Among 13 crystals that contain nitrogen, one with a band gap of 3.04 eV to within 0.10 eV was sought. Candidates were calculated one at a time with PBE0@PBE in GPAW 26.7.0. The geometries used here come from an earlier relaxation with PBEsol.

Already available for all candidates is the mean atomic mass, as listed here.

```
candidate            mean atomic mass (u)
ZnSiN2 (Pna2_1)                     30.37
Ge2SiN4 (R3m)                       32.77
AlN (wurtzite)                      20.49
AlGaInN3 (P2_1)                     42.26
AlGaInN3 (Cc)                       42.26
Y2Si3N4O3 (P-42_1m)                 30.51
LuAlN2 (P4/mmm)                     57.49
MgMoN2 (P6_3/mmc)                   37.07
Y3AlN4 (Cmmm)                       43.72
GaAlN2 (P4/mmm)                     31.18
LiNO2 (Imm2)                        13.24
TaNb2N5 (Cmc2_1)                    54.60
YAl2Ga2N5 (R3m)                     35.24
```

Since, for crystals that contain nitrogen, a higher mean atomic mass has mostly been found together with a smaller band gap, this trend served as a guide for the choice. For YAl2Ga2N5, the first candidate, the result is 2.56 eV. Below target. Next is GaAlN2, chosen for its lower mean atomic mass (31.18 u), with the result 3.09 eV. The search thus ends with this crystal, which meets the target within the tolerance.